**Finding the pressure that gives TaNbP2 (P-6m2) a chosen volume per atom**

For TaNbP2 (P-6m2), the question is which pressure gives a volume per atom of 15.8 Å³ within 0.1 Å³. It is answered with r2SCAN+rVV10 calculations, run in the unnamed plane-wave code. The choice is limited to 0, 4, 8 and 16 GPa, since these are the only settings at which runs can be made.

The first run, at 8 GPa, gives 15.2 Å³.

Here the value is too low, and pressure lowers the volume per atom. This points to 4 GPa as the next setting, which yields 15.5 Å³.

Following a straight line through the last two runs, the target lies near 0.0 GPa. The next run uses 0 GPa, the nearest setting, and gives 15.8 Å³.

This is close enough to the target to fall within the tolerance, and the search finishes with three runs.